At which share of Mg replaced by Zn does the band gap of Mg2SeS (I-42d) come to 3.743 eV, within 0.090 eV? This is answered by DD-PBE0 calculations carried out in the unnamed code. Prior to these calculations, the structures had been relaxed with r2SCAN. Only 0, 25, 50, 75 and 100 % are supported as settings for new runs.

At 25 %, a value of 4.152 eV is obtained. Since the result is too high and one run does not show the direction, 0 % is tried next. The result is 4.623 eV. Linear estimation from the last two runs gives about 47 %. The run is made at 50 %, the closest available, with the result 3.741 eV. Since the target is reached within the tolerance, the search is complete.